The aim here is to find the pressure for which TiNb3O8 (Immm) has a lattice parameter c of 6.933 Å, to within 0.007 Å. Calculations were carried out with UPET at the PET-OMat-S level. Runs are available at 0, 4, 8 and 16 GPa and at no other settings.

The initial setting of 16 GPa results in 6.787 Å.

Given that pressure usually shortens the lattice parameters, and that the value found so far is too low, the search continues at 8 GPa. The result there is 6.857 Å.

A linear estimate based on the last two points places the target near -0.7 GPa. We therefore ran at 0 GPa, the closest setting available, and obtained 6.933 Å.

This lies within the tolerance, and the search ends here.